The aim is to identify, among 10 crystals that contain barium, a crystal with an elastic constant C33 within 10 GPa of 142 GPa. The elastic constant C33 is obtained with LDA in VASP for a single candidate at a time.

Previous calculations have established the formation energy of all candidates. The values are collected in the table that follows.

| candidate | structure | formation energy (eV/atom) |
|---|---|---|
| BaLiTeF | P4/nmm | -2.467 |
| BaCaSn2O6 | P4/mmm | -2.536 |
| BaLi5 | P6/mmm | 0.028 |
| Ba3ZrHf2O9 | P4/mmm | -3.794 |
| BaNbSO2 | P4/mmm | -2.556 |
| Ba2AgAuBi2 | P-6m2 | -0.754 |
| Ba2TaAlO6 | P4/mmm | -3.378 |
| BaCa2As2 | P-3m1 | -1.210 |
| Ba2Pt3O8 | R-3m | -1.595 |
| BaHf2PbO6 | P4/mmm | -3.344 |

Earlier results for crystals that contain barium show that those with a higher formation energy mostly have a lower elastic constant C33. This guides the choice of candidates.

BaHf2PbO6 is calculated first and gives 382 GPa. The value lies above the target. The search therefore turns to BaCa2As2, whose formation energy of -1.210 eV/atom is higher, and obtains 54 GPa. According to a linear estimate, a formation energy of approximately -1.783 eV/atom should meet the target. The nearest of the remaining crystals is Ba2Pt3O8, whose formation energy is -1.595 eV/atom, and the calculation gives 144 GPa. Its value lies within the tolerance, and this crystal is accordingly the one that was sought. The search required three runs.